Candidates: 10 crystals of space group Imm2. The band gap of each is calculated in turn with HSE06 in the unnamed code until one reaches 6.6 eV within 0.1 eV. Before these calculations, all structures had been relaxed with r2SCAN.

The mean atomic mass of each candidate is already known and is listed below.

```json
[
  {"candidate": "Al2GaAsP2", "mean atomic mass (u)": 43},
  {"candidate": "Al2Ga2InN5", "mean atomic mass (u)": 38},
  {"candidate": "Ga2In3P5", "mean atomic mass (u)": 64},
  {"candidate": "MgSiO3", "mean atomic mass (u)": 20},
  {"candidate": "Cu2SiTe3", "mean atomic mass (u)": 90},
  {"candidate": "Pd3Rh5Mo", "mean atomic mass (u)": 103},
  {"candidate": "GaIn4As2P3", "mean atomic mass (u)": 77},
  {"candidate": "Ga2In3N5", "mean atomic mass (u)": 55},
  {"candidate": "Ga2In3As5", "mean atomic mass (u)": 86},
  {"candidate": "AlGa2AsP2", "mean atomic mass (u)": 51}
]
```

Guide for crystals of space group Imm2: a higher mean atomic mass mostly means a smaller band gap, according to earlier results.

The search starts with GaIn4As2P3, which gives 1.0 eV. The result is below the target, so the next candidate has a lower mean atomic mass: MgSiO3, at 20 u. It gives 6.6 eV. This crystal is the one sought. The search is complete.